For SiGe5N8 (Pm), the aim is an in-plane stress of 6.57 GPa, within 0.70 GPa, and the quantity to be varied is the biaxial strain in the (100) plane. The calculations were carried out at the PET-OMAD-S level in UPET. Calculations are, however, available only at -2, -1, +1 and +2 %, so the answer must be drawn from these settings alone.

The first run, at +1 %, gives 3.41 GPa. +2 % is the setting taken next. The reasoning is straightforward: the value is at present too low, and more stretching needs more tensile stress. At +2 % the calculation gives 6.63 GPa. The search ends at +2 %, which gives 6.63 GPa and thus meets the target of 6.57 GPa. It required two runs.